Which of 15 crystals of space group P-3m1 has a net spin moment per atom of 0.423 μB (tolerance 0.060 μB)? Candidates are evaluated sequentially with LDA in FLEUR. The calculations used structures relaxed at the PBE level.

The density of states near the Fermi level of the candidates, known from previous calculations, is listed below.

| candidate | DOS within 0.2 eV of the Fermi level (states/eV per atom) |
|---|---|
| Nb2VCN2 | 0.63 |
| MnMoP2 | 0.53 |
| VMnP2 | 0.82 |
| Mn3CdTe4 | 0.79 |
| Fe2Pd | 1.26 |
| MnCuTe2 | 0.66 |
| Co2Pd | 0.92 |
| NaVS2 | 1.11 |
| Mn3CoTe4 | 1.10 |
| HfMnIn2Si2 | 0.72 |
| TaMnP2 | 0.59 |
| Mn2Pd | 1.74 |
| Ni2Pd | 1.83 |
| CaMn3Te4 | 0.74 |
| Mn3ZnTe4 | 0.75 |

Among crystals of space group P-3m1, previous calculations indicate that those with a higher density of states near the Fermi level mostly have a larger net spin moment per atom, which is used to select the next candidate. Starting with Mn3ZnTe4, the net spin moment per atom is 1.439 μB. This is above the target, so the next candidate has a lower density of states near the Fermi level: MnMoP2, with a density of states near the Fermi level of 0.53 states/eV per atom. It gives 0.335 μB. Assuming a straight line through the last two results, the target lies at a density of states near the Fermi level of about 0.55 states/eV per atom. TaMnP2 (0.59 states/eV per atom) is closest and yields 0.439 μB. As this result lies within tolerance of the target value, this crystal is the one sought.